### Finding a crystal with a given band gap among crystals of space group P-6m2

The task: find one of 11 crystals of space group P-6m2 whose band gap is 1.190 eV, within 0.060 eV. We calculate candidates one by one with rSCAN in GPAW. We take the structures as relaxed with r2SCAN. The mean atomic mass of every candidate is already known. The table lists it.

```
candidate  mean atomic mass (u)
BeAl2P2S                   26.2
Co4WMo                     85.9
Ba2Cu2AsP                  84.6
BaSrMn2O6                  43.1
TaCo4W                    100.1
Sc2BeP2S                   32.2
Sc5GaN6                    31.5
Zr4SeC2S                   62.5
Ag2SnPbO4                  75.7
TiMoSi2                    50.0
SrAgCO3F                   39.2
```

Among crystals of space group P-6m2, a higher mean atomic mass mostly goes with a smaller band gap, as earlier results show. This guides our next pick. The search begins with Ba2Cu2AsP, at a band gap of 0.000 eV. We need a higher value, so we move to a lower mean atomic mass. BaSrMn2O6 has 43.1 u and gives 1.151 eV. This crystal meets the target. No further calculation is needed.